## Search over strain along [11-20] under uniaxial stress for a wanted mean nearest-neighbour distance of TiMnIn2O6 (P-6m2)

Which strain along [11-20] under uniaxial stress gives TiMnIn2O6 (P-6m2) a mean nearest-neighbour distance of 1.9679 Å within 0.0006 Å? Runs with LDA in VASP 6.6.1 answer this. Only the settings -3, -2, -1 and 0 % are available for runs.

At 0 % the value is 1.9724 Å. As stretching a crystal usually moves its atoms apart, a value that is too high points to -2 %. That run gives 1.9646 Å. The last two runs, joined by a straight line, put the target near -1.2 %. At -1 %, the closest setting available: 1.9682 Å. The search is complete after three runs, as this result lies within tolerance.